I looked for the pressure that gives YInMoSnS8 (I-4m2) a volume per atom of 23.208 Å³, allowing 0.080 Å³ either way. The calculations use PBEsol in VASP. The available runs cover 0, 1.5, 3 and 4.5 GPa and nothing in between.

I start at 0 GPa and get 24.743 Å³. With the value too high, I used what is known from physics: pressure lowers the volume per atom. That pointed me to 1.5 GPa, and the run gave 24.160 Å³. By a linear estimate from the last two runs, the target lies near 3.9 GPa. I run the closest available setting, 4.5 GPa, and get 23.204 Å³. That is within the tolerance, so I ended the search here after three runs.

For reference, here are all the runs from this entry, in the order they were made.

```
pressure (GPa)  volume per atom (Å³)
0                             24.743
1.5                           24.160
4.5                           23.204
```